## Pressure needed for a chosen band gap in SrSnO3 (cubic perovskite)

Which pressure brings the band gap of SrSnO3 (cubic perovskite) to 1.9 eV within 0.1 eV? Runs with LDA in ABINIT answer this. The relaxed structures come from r2SCAN. Calculations exist for 0, 2.5, 5 and 10 GPa and for no other settings.

At 0 GPa, the first run gives 1.2 eV. The first run used an end setting and gave a value that was too low. Only settings on one side remain. The next is 2.5 GPa, which gives 1.4 eV.

From the last two runs, a straight line hits the target at roughly 8.8 GPa. At 10 GPa, the closest setting, the result is 1.9 eV. This is within the tolerance, so the search ends.